The aim here is to find, among 15 crystals of four elements, one with a minimum direct gap of 3.111 eV to within 0.100 eV. Each candidate is calculated in turn using r2SCAN in the unnamed plane-wave code. For reference, the following table lists the volume per atom of each candidate, taken from earlier calculations.

```
candidate,structure,volume per atom (Å³)
Zn2GaCuTe4,I-42m,27.93
LaLuSc2O6,I-42m,12.61
Hf2SnPbO6,Amm2,14.31
CaPCN,R3m,19.95
Al3B2AsP4,R3m,17.44
CaAlGaSe4,I-4,26.89
Zn5Cd2Te6S,R3m,29.04
LaLu2YO6,P4/mmm,14.73
AlGa2In3Sb6,C222,32.02
SrLi2Ta2O7,I4/mmm,11.81
CsKTl2O2,P-1,26.59
ZrHfPb2O6,Fm-3m,14.25
K2La2Si3O10,I4/mmm,11.53
La2YAl3O9,P4/mmm,10.57
AlGaSb4N6,Cm,18.76
```

Earlier work on crystals of four elements suggests a helpful rule for them: where the volume per atom is larger, the minimum direct gap is mostly smaller. This guides the choice.

The first candidate is AlGa2In3Sb6, with a minimum direct gap of 0.310 eV. The last result is too low, which points to a crystal with a smaller volume per atom. For LaLu2YO6, with 14.73 Å³, we get 1.435 eV. Too low, so a smaller volume per atom is called for. The next choice is La2YAl3O9, at 10.57 Å³, and it yields 4.083 eV. A straight line through the last two results puts the target at a volume per atom of about 12.10 Å³. Of the remaining candidates, SrLi2Ta2O7 (11.81 Å³) comes closest, and it gives 3.146 eV. That makes it the crystal the search was after, and it ends after four runs.